**Crystals of two elements: screening by Debye temperature**

Goal: which of 11 crystals of two elements has a Debye temperature of 287 K, within 20 K? Debye temperature calculated one candidate at a time, with PET-OMAD-S in UPET 0.3.1. Known mean atomic mass for each candidate:

```
candidate           mean atomic mass (u)
InI (Cmcm)                         120.9
RuP4 (P2_1/c)                       45.0
LaN (rock salt)                     76.5
SiS2 (Cc)                           30.7
ScZn2 (I4/mmm)                      58.6
CaSi2 (CdI2 type)                   32.1
Li3As (Cu3Au type)                  23.9
BeAu (CsCl type)                   103.0
Pd3Rh (Cu3Au type)                 105.5
NaC8 (Fddd)                         13.2
CsI (rock salt)                    129.9
```

Among crystals of two elements, earlier results link a higher mean atomic mass to a lower Debye temperature in most cases. The choice follows this.

First calculation, CaSi2: 390 K.

Over target, so higher mean atomic mass next. Candidate RuP4, mean atomic mass 45.0 u. Result: 591 K.

RuP4 breaks the trend. Cannot rely on mean atomic mass alone. Search goes on. Over target, so higher mean atomic mass next. Candidate BeAu, mean atomic mass 103.0 u. Result: 270 K.

This is the one. We stop here.